### Searching crystals of space group I-4m2 for a given minimum direct gap

We want to find, among 13 crystals of space group I-4m2, a crystal with a minimum direct gap of 3.449 eV, allowing 0.100 eV either way. The minimum direct gap is calculated one candidate after another with r2SCAN in GPAW 26.7.0.

For each candidate, the formation energy has been calculated before, and we gather these values in the table below.

```
candidate,formation energy (eV/atom)
LuNbSiGeO8,-2.819
ScAl2InN4,-1.070
ScNbO4,-3.342
YScIn2N4,-0.956
CaMgHN,-0.704
Al3Sb2As,-0.366
NbVBi2O8,-2.142
Y2GeTe4,-1.126
AlGa2SbP2,-0.440
AlIn2Sb3,-0.247
Ga3As2P,-0.467
Al2CuAsSe2,-0.703
KScF4,-3.703
```

For crystals of space group I-4m2, earlier results indicate that formation energy and minimum direct gap mostly run against each other. A higher formation energy tends to mean a smaller value of minimum direct gap, and we let this steer the search.

The first candidate is Al2CuAsSe2, and its minimum direct gap comes out as 1.148 eV. The value lies below the target, so the next candidate should have a lower formation energy. We take NbVBi2O8, with -2.142 eV/atom, and obtain 2.980 eV. A straight line through the last two results puts the target at a formation energy of about -2.510 eV/atom. Of the candidates left, LuNbSiGeO8 comes nearest with -2.819 eV/atom, and it gives 3.478 eV. The result meets the condition, so this is the crystal sought, found after three runs.